Problem: find the strain along [0001] under uniaxial stress for which the uniaxial stress of MnRh3B2C2 (P-6m2) is 1.449 GPa, within 0.300 GPa. Method: calculations with LDA, carried out in GPAW 26.7.0. Only the settings -2.4, -1.2, +1.2 and +2.4 % are available for the runs, so the answer has to be one of these.

The search begins with a run at -1.2 %, which gives -1.280 GPa.
The value so far is too low. Since more stretching needs more tensile stress, the next setting to try is +2.4 %, which gives 2.563 GPa.
A linear estimate based on the last two runs gives about +1.4 %. Running at the nearest setting, +1.2 %, yields 1.296 GPa.
This is within the tolerance of the target, so the search ends here.